**A screen of crystals that contain oxygen for a given density**

Here we have 12 crystals that contain oxygen. We want one whose density is 3.60 g/cm³, give or take 0.30 g/cm³. The runs use PBEsol in VASP 6.6.1, one candidate at a time.

We start from the mean atomic mass, which is known for all candidates:

| candidate | mean atomic mass (u) |
|---|---|
| Sr3V2Br2O5 (I4/mmm) | 50 |
| Cs2Sn2Pb2O7 (P-3) | 79 |
| K2S3N2O3 (Pm) | 25 |
| Na3ClO (Pm-3m) | 24 |
| KLaTi2O6 (P4/mmm) | 37 |
| BaNbAl2O6 (I-42m) | 38 |
| HfPbO3 (cubic perovskite) | 87 |
| Ru2GeO (P-6m2) | 73 |
| Fe2GeO (Cmmm) | 50 |
| Nb2SiO (Imm2) | 57 |
| Ba2CuHgO4 (P4/mmm) | 75 |
| Cu5Ag3O4 (Cm) | 59 |

We choose the next candidate with a rule from earlier results. For crystals that contain oxygen, the density is mostly higher when the mean atomic mass is higher. First we calculate HfPbO3. Its density is 10.40 g/cm³. This is too high. So we pick a crystal with a lower mean atomic mass: K2S3N2O3, with 25 u. It gives 2.05 g/cm³. Linear estimate puts the mean atomic mass at about 37 u, so KLaTi2O6 (37 u) is next. It gives 5.21 g/cm³. This search finds no crystal. The results so far suggest a mean atomic mass between 25 u and 37 u. The rule of the search suggests the same. But no candidate left to try lies in that range. Of all results, K2S3N2O3 came closest, at 2.05 g/cm³.